**Biaxial strain in the (0001) plane and the mean nearest-neighbour distance of GaBP2 (P3m1)**

Calculations with PBE in CP2K show at which biaxial strain in the (0001) plane the mean nearest-neighbour distance of GaBP2 (P3m1) comes to 2.1017 Å, within 0.0010 Å. The available settings are 0, +1, +2 and +3 %. No others can be used.

We start at 0 %. The result is 2.0929 Å.

The current result is too low. Because stretching a crystal usually moves its atoms apart, the search turned to +2 %, which gave 2.1100 Å.

Drawing a straight line through the last two results gives about +1.0 %. The run at +1 %, the nearest setting, yields 2.1016 Å.

This matches the target within the tolerance, so the search ends after three runs.